The aim is to find which of 11 crystals that contain zinc has a refractive index at 589 nm of 2.08, within 0.04. The refractive index at 589 nm is calculated with r2SCAN in VASP, one candidate at a time. Earlier calculations give the minimum direct gap of each candidate, as listed in the following table.

```
candidate           minimum direct gap (eV)
Mg2Zn3TeS4 (R3m)                       0.69
Zn2SiO4 (I-42d)                        3.47
ZnCu2GeS4 (I-4)                        1.03
ZnGeO3 (R3c)                           2.38
ZnCN2 (R-3m)                           3.78
MgZnGa2In2O8 (Pm)                      2.22
ZnS (P6_3mc)                           2.76
Zn3Be2TeS4 (R3m)                       1.89
ZnO (zinc blende)                      1.12
ZnBeSn2As4 (I-42m)                     0.59
Mg4ZnHgO6 (P-3m1)                      1.49
```

Among crystals that contain zinc, a larger minimum direct gap has mostly gone with a lower refractive index at 589 nm in earlier results, and the search makes use of this.

The first calculation is made for ZnCu2GeS4 and yields 3.05. Because the last result is too high, the search moves to a crystal with a larger minimum direct gap, namely ZnGeO3 (2.38 eV). The result is 2.09. Since this result is within the tolerance of the target value, the search among the candidates is complete.